# Selecting from crystals of three elements on the basis of effective electron mass

Among 9 crystals of three elements, we seek one with an effective electron mass of 0.588 mₑ to within 0.009 mₑ, calculating the effective electron mass with PBEsol in Quantum ESPRESSO 7.5 for one candidate at a time. The minimum direct gap of each candidate, known from earlier calculations, is listed below.

| candidate | minimum direct gap (eV) |
|---|---|
| Sc3InN4 (I4/mmm) | 0.6 |
| NaInCl4 (R-3m) | 2.4 |
| Sc4InN5 (C2/m) | 1.3 |
| Cs2HgSe2 (Pbam) | 1.9 |
| SnSiO4 (Pc) | 3.3 |
| LiGaO2 (P4/mmm) | 1.2 |
| Hg2IBr (I4mm) | 2.2 |
| SrZn3O4 (R-3m) | 1.5 |
| HfPbN2 (P4/nmm) | 0.6 |

In the case of crystals of three elements, earlier work shows that a larger minimum direct gap is largely associated with a larger effective electron mass, and the search is steered accordingly.

NaInCl4 is calculated first and gives 0.428 mₑ. As this falls short of the target, a crystal with a larger minimum direct gap is chosen next: SnSiO4, with 3.3 eV, which gives 0.585 mₑ. This crystal therefore meets the criterion of 0.588 mₑ, and the search concludes after two runs.